## Locating a crystal with a given defect formation energy among oxygen vacancies

The task is to find, among 11 oxygen vacancies, a crystal whose defect formation energy is 3.2 eV to within 0.1 eV. Candidates are computed one by one with PBE in VASP.

The following table collects the maximum shift of a host atom of the candidates, as found in earlier calculations.

```json
[
  {"candidate": "RhIrO4", "crystal structure": "Cmmm", "defect": "O vacancy (next to 2 Ir and 1 Rh), cell of 23 atoms", "max. shift of a host atom (Å)": 0.168},
  {"candidate": "Al3InO6", "crystal structure": "R3", "defect": "O vacancy (3-fold site), cell of 39 atoms", "max. shift of a host atom (Å)": 0.347},
  {"candidate": "KCoO2", "crystal structure": "I-42d", "defect": "O vacancy, cell of 31 atoms", "max. shift of a host atom (Å)": 0.516},
  {"candidate": "WO3", "crystal structure": "P-1", "defect": "O vacancy (site 1 of 12), cell of 31 atoms", "max. shift of a host atom (Å)": 0.400},
  {"candidate": "Zn4CdO5", "crystal structure": "R3m", "defect": "O vacancy (site 2 of 5), cell of 29 atoms", "max. shift of a host atom (Å)": 0.424},
  {"candidate": "MgZn4O5", "crystal structure": "R3m", "defect": "O vacancy (site 3 of 5), cell of 29 atoms", "max. shift of a host atom (Å)": 0.252},
  {"candidate": "Zr3TiO8", "crystal structure": "I-42m", "defect": "O vacancy (4-fold site), cell of 23 atoms", "max. shift of a host atom (Å)": 0.215},
  {"candidate": "BaCaNb2O6", "crystal structure": "Amm2", "defect": "O vacancy (6-fold site), cell of 29 atoms", "max. shift of a host atom (Å)": 0.133},
  {"candidate": "Cs2TiGe3O9", "crystal structure": "P6_3/m", "defect": "O vacancy (next to 2 Ge), cell of 29 atoms", "max. shift of a host atom (Å)": 0.281},
  {"candidate": "ZrTi2Pb3O9", "crystal structure": "Pmm2", "defect": "O vacancy (site 2 of 6), cell of 29 atoms", "max. shift of a host atom (Å)": 0.296},
  {"candidate": "YZnAsO", "crystal structure": "P4/nmm", "defect": "O vacancy, cell of 31 atoms", "max. shift of a host atom (Å)": 0.052}
]
```

The choice is guided by what earlier results show for oxygen vacancies, namely that a larger maximum shift of a host atom mostly comes with a lower defect formation energy.

Our first choice is the O vacancy in Zr3TiO8. Its defect formation energy is 5.5 eV. The result lies above the target. We therefore move to the O vacancy in Zn4CdO5, with a larger maximum shift of a host atom of 0.424 Å, and obtain 3.3 eV. Since the result lies within the tolerance, this is the crystal sought and no further candidates need checking.